We screened 9 crystals of space group P-6m2 for a minimum direct gap of 4.131 eV, within 0.070 eV, by calculating one candidate at a time with r2SCAN in GPAW.

The following table lists the candidates together with their formation energy, taken from earlier calculations.

| candidate | formation energy (eV/atom) |
|---|---|
| NaSrCO3F | -2.4915 |
| Cs6Se2ICl | -1.4082 |
| Cd2SeS | -0.6435 |
| RbCdHCO3 | -1.2662 |
| Sc2BeP2S | -1.1483 |
| Sr3Te2Se | -2.0551 |
| KCdHCO3 | -1.3203 |
| BeAl2P2S | -0.4144 |
| CsCdHCO3 | -1.1891 |

Previous results on crystals of space group P-6m2 showed the formation energy and the minimum direct gap mostly moving in opposite directions, those with a higher formation energy having a smaller minimum direct gap. This guided the search.

We began with Sc2BeP2S, which gave 1.475 eV.

The value lay below the target, and the search moved to a lower formation energy. The candidate NaSrCO3F, with a formation energy of -2.4915 eV/atom, gave 4.180 eV.

The result met the target of 4.131 eV within the tolerance, and this crystal was taken as the one sought.